Lattice parameter c of MoSi2 (I4/mmm) as a function of pressure

The task: find the pressure at which the lattice parameter c of MoSi2 (I4/mmm) comes to 7.876 Å, within 0.006 Å. The runs use PBE in Quantum ESPRESSO 7.5. For this search, the available settings are 0, 4, 8 and 12 GPa. Values in between cannot be calculated.

First try: 8 GPa. This gives 7.793 Å. Our value is too low. Because pressure usually shortens the lattice parameters, the search moves toward 4 GPa. That run gives 7.832 Å. Next comes a linear estimate. The last two runs point to about -0.5 GPa. At 0 GPa, the closest setting, the result is 7.875 Å. It meets the tolerance. In total the search took three runs.